For MgB2 (P6/mmm), the pressure is varied until the Drude plasma energy is 7.377 eV within 0.020 eV. Each run is a PBEsol calculation in the unnamed plane-wave code. Possible settings: 0, 5, 10 and 20 GPa only.

The first run, at 0 GPa, gives 7.116 eV.

Since the first run was at the end of the range and already came out too low, the search can move in one direction only. 10 GPa gives 7.377 eV. The search ends with this run, as the result lies within the tolerance.